The task is to find the pressure at which Ga2SeS (P-6m2) has a lattice parameter a of 3.6006 Å. A deviation of 0.0030 Å is allowed. Each run uses LDA in SIESTA. The calculations can be done only at 0, 1, 2 and 3 GPa.

The first setting tried is 0 GPa. It yields 3.6486 Å.
The last result was too high. The next step follows from the fact that pressure usually shortens the lattice parameters. We therefore try 2 GPa. The run gives 3.6113 Å.
A straight line through the last two runs reaches the target at about 2.6 GPa. The nearest available setting is 3 GPa. It gives 3.5941 Å.
No setting meets the tolerance. The neighbouring settings 2 GPa and 3 GPa bracket the target of 3.6006 Å. The closest result comes from 3 GPa and is 3.5941 Å. A straight line between the two results gives about 2.6 GPa for the target.